Crystals with the fluorite structure: a search by minimum optical phonon frequency

Among 12 crystals with the fluorite structure, we want one whose minimum optical phonon frequency comes to 186.2 cm⁻¹, within 40.0 cm⁻¹. The calculations use LDA in GPAW, one candidate at a time. We already have the mean atomic mass for all candidates, as listed here:

```
candidate,mean atomic mass (u)
SrF2,41.87
TiSi2,34.68
PtSn2,144.17
TaH2,60.99
PdSi2,54.20
TiH2,16.63
NiSi2,38.29
PtGe2,113.45
PbF2,81.73
AuSn2,144.80
RuSi2,52.41
PtSi2,83.75
```

Here is a helpful pattern from earlier results: among crystals with the fluorite structure, the minimum optical phonon frequency mostly falls as the mean atomic mass rises. So we let the mean atomic mass guide our choice.

1. The first candidate is PtSi2, which gives 256.0 cm⁻¹.
2. That is too high, so next we try a crystal with a higher mean atomic mass: PtSn2, whose mean atomic mass is 144.17 u. It gives 133.5 cm⁻¹.
3. A linear estimate based on the last two results points to a mean atomic mass of about 118.18 u. We pick PtGe2, whose mean atomic mass of 113.45 u is nearest among the remaining crystals, and get 168.0 cm⁻¹.

This is the one we were after, with the target of 186.2 cm⁻¹ met, and the search ends after three runs.